Using VASP 6.6.1 at the PBE level, I search 15 crystals that contain titanium for a density of states near the Fermi level of 0.74 states/eV per atom, with a tolerance of 0.02 states/eV per atom, calculating one candidate at a time. For each candidate, earlier calculations provide the mean nearest-neighbour distance, which I list below.

```
candidate,structure,mean nearest-neighbour distance (Å)
TiCoCuPt,P4mm,2.57
Zr2HfTi2N5,I4/mmm,2.20
TiN,NiAs type,2.13
HfTi3N4,C2/m,2.12
HfTi2PbS6,P4/mmm,2.54
TiVGe2,Pmm2,2.66
TiAlNiRh,P4mm,2.58
TiAlRu2,Heusler,2.64
LaLuTi2O6,P4/mmm,2.10
Hf2TiNiSi4,Pm,2.48
Sr2TiTaO6,P4/mmm,2.15
TiIr3Si3Ge,Pm,2.44
TiCuS2,P-3m1,2.49
TiMo2Si2C5,R3m,1.95
TiAl3Pt2,P-3m1,2.68
```

In earlier results for crystals that contain titanium, candidates with a larger mean nearest-neighbour distance mostly showed a higher density of states near the Fermi level. I choose the next candidate accordingly.

For the first candidate, TiMo2Si2C5, the calculation gives 0.43 states/eV per atom.

With the result below the target, I move to TiIr3Si3Ge, whose mean nearest-neighbour distance of 2.44 Å is larger. The calculation gives 0.49 states/eV per atom.

The value lies below the target, so I select TiAl3Pt2, with a larger mean nearest-neighbour distance of 2.68 Å. I find 0.75 states/eV per atom.

The value agrees with 0.74 states/eV per atom within the tolerance, so this crystal is the answer to the search.